Finding the strain along [100] under uniaxial stress that gives FeB (Pnma) the wanted maximum atomic spin moment

Here's a search for the strain along [100] under uniaxial stress at which FeB (Pnma) has a maximum atomic spin moment of 1.16 μB (tolerance 0.01 μB). All runs are PBE, done in FLEUR. The structures themselves come from an earlier relaxation with PBEsol, not with the method used here. Runs are limited to -4.5, -3, -1.5 and 0 %, and no other settings are available.

At 0 %, the first calculation comes out at 1.19 μB.

That first value was too high, and because it came from the setting at the edge of the range, there's just one direction left to try. -1.5 % came next and gave 1.17 μB. That sits within the tolerance of the target, so no further runs are needed. Total: two runs.